The question is which of 12 crystals of space group P-43m has a formation energy of -0.85 eV/atom, within 0.03 eV/atom. The formation energy is calculated one candidate at a time with MACE-MPA-0+D3(BJ) in MACE. For each candidate, the mean nearest-neighbour distance is already available from earlier calculations. These values are collected in the following table.

```
candidate,mean nearest-neighbour distance (Å)
NaSrIn3P4,2.639
MgCd3O4,2.068
GaIn3N4,2.049
BaNaIn3P4,2.650
GaIn3P4,2.460
GaIn3As4,2.553
GaIn3Sb4,2.727
CaMg7Si4,2.726
Zr3TiNi4Ge4,2.474
GaB3N4,1.642
NaCaIn3P4,2.637
Ga3BN4,1.741
```

Within crystals of space group P-43m, the mean nearest-neighbour distances and formation energies from earlier results mostly rise together. A larger mean nearest-neighbour distance thus points to a higher formation energy. This guides which candidate is tried next.

1. We start with Ga3BN4. The calculation gives -0.64 eV/atom.
2. This is too high. A crystal with a smaller mean nearest-neighbour distance is next: GaB3N4, with 1.642 Å. It gives -0.87 eV/atom.

This is the crystal that was looked for. No further candidates need to be checked.